Search for the thickness of a film with (11-20) faces that brings the density of states near the Fermi level of TaN (WC type) to 0.551 states/eV per atom, within 0.020 states/eV per atom. The values are calculated with r2SCAN in GPAW 26.7.0. Runs can be made only at 4.4, 5.9, 7.3 and 8.8 Å. Settings in between cannot be run.

A first calculation at 8.8 Å yields 0.489 states/eV per atom. The first run used a setting at one end of the range. Its result was too low. Only settings on one side remain. The next run uses 7.3 Å and gives 0.501 states/eV per atom. The last step went the right way but not far enough. The next run is at 4.4 Å, further on. It gives 1.022 states/eV per atom. The target lies between the results at 4.4 Å and 7.3 Å. The next run is at 5.9 Å, between them. It gives 0.545 states/eV per atom. This lies within the tolerance. The search ends.